# Locating a prescribed electron affinity within films with (11-20) faces

Which of 10 films with (11-20) faces has an electron affinity of 3.2 eV, within 0.2 eV? The electron affinity is calculated with BLYP in SIESTA, one candidate at a time. Before these calculations, all structures had been relaxed with PBEsol. The table lists the band gap of every candidate, taken from earlier calculations.

| candidate | crystal structure | film | band gap (eV) |
|---|---|---|---|
| RhF3(11-20) | R-3c | 4.9 Å | 0.3 |
| SnGeSiC(11-20) | R3m | 7.5 Å | 0.2 |
| MgCdSeS(11-20) | P3m1 | 4.2 Å | 3.0 |
| GaAlAs2(11-20) | R3m | 16.0 Å | 1.1 |
| Al4C3(11-20) | R-3m | 5.0 Å | 0.3 |
| Li2NbBiO6(11-20) | R-3 | 10.4 Å | 0.9 |
| Y3Al3Se2O7(11-20) | – | 8 Å, Se at the surface | 2.6 |
| ZnTe(11-20) | wurtzite | 4.3 Å | 3.2 |
| ScAlN2(11-20) | R-3m | 7.6 Å | 0.7 |
| LuYO3(11-20) | P3m1 | 3.6 Å | 3.1 |

For films with (11-20) faces, earlier results link a larger band gap to a smaller electron affinity in most cases. Candidates are chosen with this in mind.

First, ZnTe(11-20) is calculated. Result: 2.1 eV. Below target, so the next candidate is Y3Al3Se2O7(11-20), with a smaller band gap of 2.6 eV. It gives 4.1 eV. By a linear estimate, the target corresponds to a band gap of about 2.9 eV. Among the remaining crystals, MgCdSeS(11-20) at 3.0 eV is closest. It gives 3.1 eV. This crystal is the one sought, and the search stops after three runs.